**Adjusting the biaxial strain in the (111) plane to reach a set mean nearest-neighbour distance in AlSb (zinc blende)**

To establish the biaxial strain in the (111) plane that gives AlSb (zinc blende) a mean nearest-neighbour distance of 2.6695 Å (tolerance 0.0009 Å), a series of PET-OMat-S+D3(BJ) calculations was performed with UPET 0.3.1. Runs are available at -2, -1, 0, +1 and +2 % and at no other settings.

At 0 %, the initial run gave a value of 2.6647 Å. The current result was too low, and given that stretching a crystal usually moves its atoms apart, the appropriate next setting was +1 %. This run returned 2.6670 Å. The last two results, joined by a straight line, point to about +2.1 %. A calculation at the nearest available setting, +2 %, gave 2.6692 Å. With this value inside the tolerance, the search was concluded.